### Setting the mean nearest-neighbour distance of Zr3CN (R-3) by adjustment of the biaxial strain in the (0001) plane

At what biaxial strain in the (0001) plane does the mean nearest-neighbour distance of Zr3CN (R-3) come to 2.2510 Å, within a tolerance of 0.0010 Å? This is settled by calculations at the PBEsol level in VASP. Calculations are, however, available only at -3, -2, -1 and 0 %, so the answer must be drawn from these settings alone.

A first calculation at 0 % produces 2.2685 Å. It is known that stretching a crystal usually moves its atoms apart. As the result obtained so far is too high, the search moves accordingly to -1 %, where the value is 2.2598 Å.

Drawing a straight line through the two most recent results, one expects the target at roughly -2.0 %. At -2 %, the nearest available setting, the value is 2.2517 Å. This falls within the tolerance, and the search concludes after three runs.

All the runs discussed in this section are collected below, in order of execution.

| strain (%) | mean nearest-neighbour distance (Å) |
|---|---|
| 0 | 2.2685 |
| -1 | 2.2598 |
| -2 | 2.2517 |